Among 14 crystals of space group P-43m, the task is to find a crystal whose maximum zone-centre phonon frequency without LO shift is 260 cm⁻¹ to within 20 cm⁻¹. The maximum zone-centre phonon frequency without LO shift is calculated with PET-OMat-S, in UPET 0.3.1, candidate by candidate.

For each candidate, the bulk modulus from earlier calculations is as follows.

```
candidate    bulk modulus (GPa)
Al4PN3                      155
Si5C3                       159
Mg3Cu3Sb4                    51
Zn3Cu3P4                     89
Ti3SnC4                     144
Mn3ZnTe4                     41
RbK3Na4Se4                   20
Al4Sb3As                     52
Zr4Co4Sb3As                 134
In4Sb3As                     37
Ga4Sb3As                     47
Mg3Cu3As4                    64
Al3InN4                     172
TaSi3Ge4                     68
```

Earlier results suggest that, within crystals of space group P-43m, the maximum zone-centre phonon frequency without LO shift is mostly higher where the bulk modulus is higher. This informs the next choice. A first calculation, for In4Sb3As, gives 180 cm⁻¹. Too low, so the search moves to a higher bulk modulus and takes Mg3Cu3As4, with 64 GPa. The result is 270 cm⁻¹. That matches the target of 260 cm⁻¹ within the tolerance, so this is the crystal looked for, found after two runs.